### Among crystals of the ReO3 type: a crystal with a specified elastic constant C12

Among 9 crystals of the ReO3 type, the task is to find a crystal whose elastic constant C12 is 57.9 GPa to within 2.0 GPa. The elastic constant C12 is calculated with PET-OMat-S, in UPET 0.3.1, candidate by candidate.

Earlier calculations give the following mean nearest-neighbour distance for each candidate.

| candidate | mean nearest-neighbour distance (Å) |
|---|---|
| ReO3 | 1.895 |
| YH3 | 2.129 |
| YF3 | 2.187 |
| WO3 | 1.929 |
| YCl3 | 2.640 |
| MoO3 | 1.907 |
| YBr3 | 2.792 |
| Cu3N | 1.906 |
| OsO3 | 1.886 |

In crystals of the ReO3 type, as earlier results show, a lower elastic constant C12 mostly accompanies a larger mean nearest-neighbour distance. The search uses this as a guide.

The first candidate is YF3, with an elastic constant C12 of 11.7 GPa. Below target. Next is OsO3, whose mean nearest-neighbour distance is smaller, at 1.886 Å. It returns 58.1 GPa. The result is close enough to the target, and the search among crystals stops here.